Which of 15 crystals of space group P4/m comes to a minimum direct gap of 3.309 eV, within 0.200 eV, was determined through successive HSE06@PBE calculations in GPAW 26.7.0, one candidate per run. All calculations start from geometries that had been relaxed with PBE. For all candidates, the mean atomic mass is known beforehand, as shown below.

| candidate | mean atomic mass (u) |
|---|---|
| Na2SnPbI6 | 113.3 |
| Na2LiSbI6 | 93.6 |
| Cs2SnPbI6 | 135.3 |
| Li2TaNbO6 | 38.4 |
| Sr2ZrSnO6 | 48.1 |
| Cs2GeSnI6 | 121.9 |
| Na2TaNbO6 | 41.6 |
| Tl12Br8NF | 142.0 |
| Li2TaSbO6 | 41.3 |
| TaNbAg2O6 | 58.6 |
| Sr2HfPbO6 | 65.7 |
| Sr2ZrHfO6 | 54.1 |
| Sr2HfSnO6 | 56.8 |
| MoTe3O12 | 41.9 |
| Li2SnPbI6 | 110.1 |

The choice was guided by earlier results for crystals of space group P4/m, in which a higher mean atomic mass usually accompanied a smaller minimum direct gap. A calculation for Na2SnPbI6, the first candidate, yields 1.493 eV. The value being too low, the search turns to Sr2HfPbO6, which has a lower mean atomic mass (65.7 u). Its calculated value is 3.047 eV. The straight line connecting the two most recent results reaches the target at a mean atomic mass of about 57.7 u, so TaNbAg2O6, with 58.6 u, is calculated next. It gives 3.298 eV. Its result meets the target of 3.309 eV within the tolerance, which identifies it as the crystal sought.